This search covers 9 elemental crystals. The goal is a transverse speed of sound of 1.80 km/s, within 0.07 km/s. Candidates are calculated one at a time with CHGNet 0.3.0 in the chgnet package. Earlier calculations give the mean nearest-neighbour distance of every candidate. These values are listed below.

```
candidate    mean nearest-neighbour distance (Å)
Co (hcp)                                    2.48
Al (hcp)                                    2.83
Ru (fcc)                                    2.70
Hf (fcc)                                    3.16
Fe (bcc)                                    2.47
Zr (P6/mmm)                                 2.99
Ti (P6/mmm)                                 2.72
V (bcc)                                     2.59
Ni (hcp)                                    2.48
```

The choice is guided by earlier results for elemental crystals. In those, the mean nearest-neighbour distance and the transverse speed of sound mostly move in opposite directions. A larger mean nearest-neighbour distance therefore points to a lower transverse speed of sound.

We begin with Ti, which gives 0.90 km/s.

We are below the target. Next is Fe, with a smaller mean nearest-neighbour distance of 2.47 Å. Its result is 1.79 km/s.

The value agrees with 1.80 km/s within the tolerance. So this crystal is the one we wanted.